# Search over biaxial strain in the (0001) plane for a target mean nearest-neighbour distance of Mo4SeS7 (P3m1)

The task is to find the biaxial strain in the (0001) plane at which Mo4SeS7 (P3m1) has a mean nearest-neighbour distance of 2.400 Å, within 0.001 Å. The calculations use PBE+D3(BJ) in VASP 6.6.1. Runs are possible only at -1.5, -1, -0.5 and 0 %.

The search starts at 0 %. The result is 2.410 Å. So far the value is too high. It is known that stretching a crystal usually moves its atoms apart. This points to -0.5 % as the next setting. The result is 2.407 Å. The linear estimate from the last two runs is about -1.67 %. The next run uses the nearest available setting, -1.5 %, and gives 2.400 Å. This matches the target of 2.400 Å within the tolerance. The search stops here.